Target: a mean nearest-neighbour distance of 2.698 Å, within 0.010 Å, among 12 crystals of space group P3m1 that contain gold. Each candidate is calculated in turn using LDA in VASP 6.6.1. The candidates are listed below with their mean atomic mass, which is already known.

\begin{tabular}{lr}
\hline
candidate & mean atomic mass (u) \\
\hline
Cu5Au4Sn3 & 121.81 \\
Ga3CoAu & 93.01 \\
GaAuTe2 & 130.47 \\
In3CoAu & 120.07 \\
InAgAu3 & 162.72 \\
Zn3CoAu & 90.41 \\
Ni2AuPtSi2 & 94.27 \\
NiAuPdSn & 120.20 \\
GaAuSe2 & 106.16 \\
Ga3In2AuSb6 & 113.86 \\
Al3CoAu & 67.37 \\
Tl3CoAu & 173.81 \\
\hline
\end{tabular}

Earlier results for crystals of space group P3m1 that contain gold show that those with a higher mean atomic mass mostly have a larger mean nearest-neighbour distance, which guides the choice. Candidate one is Tl3CoAu: 2.736 Å. Above target. Next is InAgAu3, whose mean atomic mass is lower, at 162.72 u. It returns 2.703 Å. The search ends with this crystal, which meets the target after two runs.